**The biaxial strain in the (010) plane required for a given density of TiNiGe (Pnma)**

This entry determines the biaxial strain in the (010) plane at which TiNiGe (Pnma) attains a density of 7.432 g/cm³, within a tolerance of 0.010 g/cm³. The calculations use PBEsol and were run in GPAW. The available settings are restricted to -1.2, 0, +1.2 and +2.4 %, and no intermediate values can be computed.

The initial run is made at +2.4 %. It gives 7.172 g/cm³.

The value obtained so far is too low. Since stretching a crystal usually lowers its density, the next run is made at 0 %, which gives 7.336 g/cm³.

A linear estimate from the last two results places the target near -1.4 %. The run is therefore made at -1.2 %, the closest setting available, and yields 7.428 g/cm³.

The result is thus close enough to the target, and the search is complete after three runs.